### Locating the strain along [11-20] under uniaxial stress that gives TiSnS4 (P3m1) a chosen volume per atom

The aim is to find the strain along [11-20] under uniaxial stress at which the volume per atom of TiSnS4 (P3m1) reaches 20.374 Å³, to within 0.010 Å³. Calculations with PBE+D3(BJ) in VASP are used for this. Runs can be performed only at -2.25, -1.5, -0.75 and 0 %.

The search starts at 0 %, which gives 20.640 Å³. The value so far is too high. Since stretching a crystal usually gives it more volume, the next setting is −1.5 %, which gives 20.464 Å³. By a linear estimate the target lies at about −2.27 %. The nearest setting is −2.25 %, and it returns 20.370 Å³. This is within the tolerance, so the search ends.